Search over biaxial strain in the (0001) plane for a set maximum zone-centre phonon frequency without LO shift of YB2 (P6/mmm)

The question is which biaxial strain in the (0001) plane brings the maximum zone-centre phonon frequency without LO shift of YB2 (P6/mmm) to 601.9 cm⁻¹, within 2.0 cm⁻¹. Calculations with r2SCAN in VASP 6.6.1 answer it. The available settings are -1, 0, +1 and +2 %. No others can be run.

Run one is at 0 %. It gives 606.4 cm⁻¹.

The result lies above the target. With one point, the trend is unknown. The next run, at +1 %, gives 602.0 cm⁻¹.

This is close enough to 601.9 cm⁻¹. The search is complete.